We look for the pressure at which the minimum direct gap of CO2 (rutile) reaches 8.19 eV, within 0.02 eV, using HLE16 in VASP 6.6.1. Geometries were relaxed with HSE06+D3 before the runs reported here. We can run at 0, 1, 2 and 4 GPa only.

We start at 1 GPa and obtain 8.43 eV. This lies above the target. A second run at 4 GPa sets the direction and gives 8.19 eV. This lies within the tolerance of the target, so the search ends after two runs.